Choosing the share of Cs replaced by Rb at which Cs4Au7Sn2 (R-3m) attains a required lattice parameter c

This section looks for the share of Cs replaced by Rb at which the lattice parameter c of Cs4Au7Sn2 (R-3m) comes to 29.5642 Å (to within 0.0200 Å). The calculations use PBEsol in CP2K. The choice of settings is limited to 0, 25, 50, 75 and 100 %, and no further values can be calculated.

We begin at 25 %, which gives 29.3787 Å.

This is below the target. With only one result, the direction is not yet known, so a second run at 75 % is needed. It yields 29.1149 Å.

Going in that direction made matters worse. A run at 0 %, on the other side, gives 29.5632 Å.

This is within the tolerance of the target, and the search is complete.

Below, the runs just described are listed in the order in which they took place.

\begin{tabular}{lr}
\hline
share replaced (\%) & c (Å) \\
\hline
25 & 29.3787 \\
75 & 29.1149 \\
0 & 29.5632 \\
\hline
\end{tabular}